A survey of crystals with the zinc-blende structure in pursuit of a target volume per atom

Among 10 crystals with the zinc-blende structure, the search is for a crystal with a volume per atom of 34.997 Å³, allowing 0.700 Å³. Each candidate's volume per atom is computed in turn with SevenNet-0+D3(BJ) in SevenNet 0.13.0.

Each candidate's mean atomic mass is known from the outset and appears in the table below.

| candidate | mean atomic mass (u) |
|---|---|
| BN | 12 |
| HgS | 116 |
| LiBr | 43 |
| CdS | 72 |
| AlN | 20 |
| InSb | 118 |
| InAs | 95 |
| GaAs | 72 |
| AlAs | 51 |
| SiC | 20 |

The choice of candidates is guided by a trend seen in earlier results for crystals with the zinc-blende structure, in which a higher mean atomic mass is mostly accompanied by a larger volume per atom. The first candidate is SiC, whose volume per atom comes out as 10.265 Å³. With the value below the target, HgS is chosen for its higher mean atomic mass of 116 u. Its result is 26.024 Å³. Since the value is too low, the next candidate should have a higher mean atomic mass. InSb, with 118 u, gives 35.081 Å³. This crystal is therefore the one sought, and the search ends here.